Data for crystals of four elements: locating a given mean nearest-neighbour distance

A mean nearest-neighbour distance of 2.216 Å, to within 0.020 Å, is sought among 12 crystals of four elements. Each candidate in turn is calculated with PET-OMat-S in UPET. Known values of mean atomic mass for the candidates are as follows.

| candidate | mean atomic mass (u) |
|---|---|
| NiRuSiSn (Pmn2_1) | 76.64 |
| Rb2KBiF6 (Fm-3m) | 53.30 |
| Ag2SnPbO4 (P-6m2) | 75.71 |
| Ba2SrIrO6 (Fm-3m) | 65.05 |
| HfTi2MoO8 (Pmmm) | 41.51 |
| FeRhBiAs (P3m1) | 110.66 |
| CoNi2PtB4 (Pm) | 51.83 |
| Hf2Si2PI (P4mm) | 95.17 |
| La2MnFeO6 (R-3) | 48.46 |
| ScGaSeS2 (P2/m) | 51.55 |
| Li2TaNbO6 (Amm2) | 38.37 |
| Sr2NbFeO6 (P4/mmm) | 42.00 |

In earlier results for crystals of four elements, a larger mean nearest-neighbour distance was mostly found where the mean atomic mass was higher. This relation, limited to crystals of four elements, is used to select candidates.

The first candidate is CoNi2PtB4, with a mean nearest-neighbour distance of 1.976 Å. Too low, so the search moves to a higher mean atomic mass. Ag2SnPbO4, at 75.71 u, yields 2.205 Å. That is within the tolerance: Ag2SnPbO4 gives 2.205 Å, and two runs were needed in all.